# Selection of a crystal with a given transverse speed of sound from crystals that contain copper

Among 10 crystals that contain copper, one with a transverse speed of sound of 3.57 km/s ± 0.05 km/s is to be found. MACE-MPA-0 calculations in MACE are made for one candidate at a time. Known values of mean atomic mass for all candidates are given in the following table.

| candidate | mean atomic mass (u) |
|---|---|
| Ta2CuAu (Pmmm) | 155.6 |
| AlCu2Pt (I-4m2) | 87.3 |
| NiCuPdSn (Pmn2_1) | 86.8 |
| Al8CoCu3 (C2) | 38.8 |
| MgCuO2 (P3m1) | 30.0 |
| GaInCu2O4 (C2/m) | 47.0 |
| Co3Ni3CuPt (P-4m2) | 76.4 |
| AlCuSb2P2 (C2) | 66.0 |
| Li4CoCuO4 (P2/m) | 21.4 |
| Cs2CuAgO2 (C2/m) | 78.2 |

Previous calculations on crystals that contain copper mostly show a lower transverse speed of sound for those with a higher mean atomic mass. The search was guided accordingly. First, GaInCu2O4 is tried, giving 2.70 km/s. Too low a value is found, so the search moves to a lower mean atomic mass. For Li4CoCuO4, with 21.4 u, 3.59 km/s is obtained. The target of 3.57 km/s is met within the tolerance, so this crystal is the one that was looked for.